Among 13 crystals that contain tantalum, we seek an effective hole mass of 1.35 mₑ, within 0.07 mₑ. Each trial is one PBEsol calculation in VASP.

From earlier calculations, the candidates have the following values of band gap.

| candidate | band gap (eV) |
|---|---|
| TaRhO4 (I4_1md) | 0.95 |
| TaNbCu6S8 (P-42m) | 1.74 |
| ScTaO4 (Pnc2) | 3.57 |
| SrLi2TaNbO7 (P4/mmm) | 1.58 |
| LaTa2AgO7 (I-4m2) | 1.15 |
| Li4TaAlO6 (Amm2) | 3.12 |
| Y2TaNbO8 (Pnc2) | 3.02 |
| TaNb2SbO10 (P4mm) | 1.05 |
| YTaNi2Sn2 (R3m) | 0.33 |
| LaTi2TaO8 (I-4m2) | 2.51 |
| TaBO4 (I4_1/amd) | 3.55 |
| TaNbH2O6 (R-3) | 2.09 |
| LaMg2TaN4 (I-4m2) | 0.33 |

Guide: in earlier results for crystals that contain tantalum, the effective hole mass is mostly larger where the band gap is larger. We start with LaMg2TaN4: 0.57 mₑ. To bring the value up, we choose a larger band gap. SrLi2TaNbO7 has 1.58 eV and gives 1.64 mₑ. Linear estimate from the last two results: a band gap of about 1.24 eV. The closest remaining candidate is LaTa2AgO7, at 1.15 eV. It gives 1.93 mₑ. The value for LaTa2AgO7 is further off than before, against the rule of thumb. Band gap is not all that matters, and the search continues. Since the value is too high, TaRhO4 follows, its band gap being smaller at 0.95 eV. It yields 1.36 mₑ. This crystal meets the tolerance and ends the search.